At which biaxial strain in the (0001) plane does the maximum zone-centre phonon frequency without LO shift of CuS (P6_3mc) come to 330.4 cm⁻¹, within 0.6 cm⁻¹? This is determined with r2SCAN in the unnamed plane-wave code. The accessible settings are limited to -2.4, -1.2, 0, +1.2 and +2.4 %.

At 0 %, the first run yields 327.6 cm⁻¹. This falls short of the target, and a single point does not show which way to move. A run at -1.2 % gives 330.6 cm⁻¹. The target of 330.4 cm⁻¹ is thus met within tolerance, after two runs. Exactly 330.4 cm⁻¹ corresponds, by interpolation between runs, to about -1.12 %.